**Finding the biaxial strain in the (100) plane at which TeO2 (P2_12_12_1) reaches a target volume per atom**

At which biaxial strain in the (100) plane does the volume per atom of TeO2 (P2_12_12_1) reach 17.07 Å³, within 0.05 Å³? This question is answered by calculations with SevenNet-l3i5 in SevenNet. The setup permits calculations at -1, 0, +1 and +2 %, and no other values can be chosen.

Starting at 0 %, the value comes out as 16.76 Å³. It is known that stretching a crystal usually gives it more volume. With the present value too low, the search therefore continues with +2 %, and the result is 17.43 Å³. According to a straight line through the last two points, the target lies at roughly +0.9 %. At +1 %, the nearest available setting, the value is 17.09 Å³. This result lies within the tolerance of the target, and the search ends here.